## Searching crystals that contain oxygen for a given volume per atom

Target: a volume per atom of 12.755 Å³, with a tolerance of 0.300 Å³, from a pool of 11 crystals that contain oxygen. We calculate candidates one by one with r2SCAN in VASP 6.6.1.

Listed below is the known mean atomic mass for each of the candidates.

```
candidate  structure  mean atomic mass (u)
ZrTi3O8        P-42m                 30.23
Ta2O5           Pbam                 63.13
MgZn2CdO4       Amm2                 41.43
CaAs2O6        P-31m                 31.77
NaMoO2          R-3m                 37.73
CdAl2O4       spinel                 32.91
MgCdGe2O4         Pm                 43.25
Y3ScO6          P3m1                 40.77
BaPdPb2O4     I4/mmm                 90.27
Sr2ZrHfO6       Pmm2                 54.09
KTi2BiO6      P4/mmm                 43.98
```

In earlier results for crystals that contain oxygen, the volume per atom was mostly larger where the mean atomic mass was higher. This tells us which candidate to try next. For MgZn2CdO4, the first candidate, the volume per atom is 13.488 Å³. Too high. We move to a lower mean atomic mass and take NaMoO2, with 37.73 u, which gives 10.283 Å³. A straight line through the last two results puts the target at a mean atomic mass of about 40.58 u. The nearest remaining candidate is Y3ScO6, at 40.77 u, and it gives 12.935 Å³. That matches the target 12.755 Å³ within the tolerance, so this is the crystal we wanted.